I want the biaxial strain in the (0001) plane at which the strain normal to the plane of In6As5P (P3m1) reaches 1.137 %, within 0.200 %. I calculate it with r2SCAN+D3(BJ)-ATM in the unnamed code. I can only run the calculation at -2.4, -1.2, +1.2 and +2.4 %.

At −1.2 % the result is 0.738 %.

Current result: too low. Because a crystal that is stretched in a plane usually gets thinner across it, the next setting is −2.4 %. It gives 1.497 %.

The search ends without a match. −2.4 % and −1.2 % are neighbouring settings whose results bracket 1.137 %, yet both miss the tolerance. I keep −2.4 % as the closest, at 1.497 %. Interpolating linearly, 1.137 % would be reached at about −1.8 %.